One at a time, 15 films that contain sulfur are calculated with r2SCAN in the unnamed plane-wave code until one has an electron affinity of 3.173 eV, within 0.080 eV. The table lists the band gap for each candidate, taken from earlier calculations.

| candidate | crystal structure | film | band gap (eV) |
|---|---|---|---|
| AgSbS(100) | Pnma | 18.5 Å | 0.4 |
| Cu2SiS3(100) | Cmc2_1 | 10.8 Å | 1.8 |
| Pb3Se2S(010) | Immm | 12.1 Å | 1.5 |
| SnSeS(110) | Imma | 10.6 Å | 0.9 |
| RuS2(001) | Pnnm | 9.0 Å | 0.1 |
| HgGeS(11-20) | P3m1 | 7.1 Å | 1.4 |
| Al2CS(11-20) | R3m | 10.4 Å | 1.2 |
| MgZn4S5(100) | Imm2 | 7.6 Å | 3.2 |
| ScTlS2(11-20) | P6_3/mmc | 7.5 Å | 2.1 |
| BaSrZn2S2O2(010) | Amm2 | 7.7 Å | 2.5 |
| ZnCd2S3(100) | C2 | 6.0 Å | 2.4 |
| Mg2ZnSe2S(100) | Cmc2_1 | 12.3 Å | 3.3 |
| MgCd5SeS5(10-10) | P31m | 12.4 Å | 2.3 |
| Mg2CdSeS2(010) | Cmc2_1 | 3.6 Å | 3.5 |
| CdHg2Se2S(100) | Cmc2_1 | 6.4 Å | 1.8 |

Earlier results suggest a rule for films that contain sulfur. Those with a larger band gap mostly show a smaller electron affinity, and the next candidate is picked accordingly. Starting with ZnCd2S3(100), the result is 3.866 eV. Since the value is too high, Mg2ZnSe2S(100) is chosen for its larger band gap of 3.3 eV. Its result is 3.084 eV. A straight line through the last two results puts the target at a band gap of about 3.2 eV. Of those left, MgZn4S5(100) comes nearest (3.2 eV) and gives 3.204 eV. The crystal matches the target of 3.173 eV, so no further crystals need checking.